Search over share of In replaced by Al for a target volume per atom in In4SbAs2P (Cmmm)

We looked for the share of In replaced by Al at which In4SbAs2P (Cmmm) has a volume per atom of 18.826 Å³, to within 0.200 Å³, using r2SCAN in the unnamed plane-wave code. Only the settings 0, 25, 50, 75 and 100 % were available for the runs.

Starting at 0 %, we obtained 23.675 Å³.

After the first run at the end of the range gave too high a value, the only settings left were on one side of it. We ran 50 % next. The result was 21.512 Å³.

The direction was right, but the step fell short. We went further, to 100 %, and got 18.911 Å³.

This was close enough to 18.826 Å³, which ended the search after three runs.